Candidates are calculated one after another until one has a density of 6.8 g/cm³, within 0.2 g/cm³. The pool holds 12 crystals that contain lanthanum. The method is vdW-DF-C09 in SIESTA 5.4.2. For each candidate, the mean atomic mass is known in advance:

| candidate | structure | mean atomic mass (u) |
|---|---|---|
| LaYO3 | P3m1 | 55 |
| La2Al4Ag3Au3 | Amm2 | 108 |
| KLaZrNbO6 | F-43m | 46 |
| LaCoNiGe2 | P4/nmm | 80 |
| LaYO3 | P2_1/m | 55 |
| La2Al4Cu3Ag3 | Amm2 | 75 |
| LaIr5 | P6/mmm | 183 |
| LaTa2AlO8 | Cm | 55 |
| LaPd5 | P6/mmm | 112 |
| LaScO3 | P-6m2 | 46 |
| La2Al4Ni3Ag3 | Amm2 | 74 |
| NaLaTi2O6 | P4/mmm | 35 |

For crystals that contain lanthanum, the mean atomic mass and the density tend to rise together. A higher mean atomic mass usually means a higher density. The search uses this pattern.

The search starts with LaYO3 (P2_1/m). The result is 6.2 g/cm³. The value is too low. The search moves to a higher mean atomic mass. For La2Al4Ni3Ag3, with 74 u, the result is 6.9 g/cm³. The crystal matches the target within the tolerance. No further candidates are needed.